This entry seeks the thickness of a film with (11-20) faces at which AlBP2 (P3m1) has a minimum direct gap of 0.981 eV. A deviation of 0.030 eV is accepted. The runs use PBE in VASP. The structures used here come from an earlier relaxation with PBEsol. Runs are available only at the following settings: 3.5, 7, 10.5 and 13.9 Å.

The first run, at 7 Å, gives 1.186 eV.
The target is lower. With one run only, the way to go is unclear. The next run is at 10.5 Å. It gives 0.983 eV.
This is close enough to the target. No further runs are needed.